For MnGa (P4/mmm), the question was at which pressure its maximum zone-centre phonon frequency without LO shift would equal 257.47 cm⁻¹, to within 2.00 cm⁻¹. Runs with PBE in Quantum ESPRESSO 7.5 were made to answer it. The calculations were restricted to the settings 0, 3, 6 and 9 GPa, and no other values were accessible.

At 9 GPa, the first run gave 289.75 cm⁻¹. Since the first run was at the limit of the range and gave too high a value, every remaining candidate lay on one side of it. The following run used 3 GPa and returned 269.26 cm⁻¹. A straight line through the last two runs reached the target at about -0.5 GPa. The nearest available setting was 0 GPa, which gave 257.00 cm⁻¹. The run at 0 GPa gave 257.00 cm⁻¹, which met the target of 257.47 cm⁻¹ after three runs in all.